Target volume per atom in crystals that contain oxygen

We calculate the volume per atom of 11 crystals that contain oxygen one after the other with PBEsol in VASP 6.6.1, until a value lies within 0.40 Å³ of 11.95 Å³. The mean atomic mass of each candidate is known in advance:

\begin{tabular}{lrr}
\hline
candidate & structure & mean atomic mass (u) \\
\hline
ZnO & P6\_3mc & 40.69 \\
AlGa3O6 & R3 & 33.21 \\
NiO & rock salt & 37.35 \\
CdO2 & Pa-3 & 48.14 \\
PbO & P4/nmm & 111.60 \\
As2O3 & Fd-3m & 39.57 \\
GaO & P-6m2 & 42.86 \\
Hf2Pd2Se2Br2O3 & P6mm & 85.05 \\
Sb2O3 & Fd-3m & 58.30 \\
GaO & P6\_3/mmc & 42.86 \\
TiZnO3 & R-3 & 32.25 \\
\hline
\end{tabular}

For crystals that contain oxygen, earlier results indicate that the volume per atom is mostly larger where the mean atomic mass is higher. The choice of candidates follows this trend.

We start with GaO (P6_3/mmc): 13.05 Å³. Too high. Next is NiO, whose mean atomic mass is lower at 37.35 u. Result: 8.70 Å³. From a straight line through the last two points, the target lies at a mean atomic mass of about 41.47 u, so ZnO, the nearest remaining candidate at 40.69 u, is next and gives 11.83 Å³. This is the crystal the search was looking for.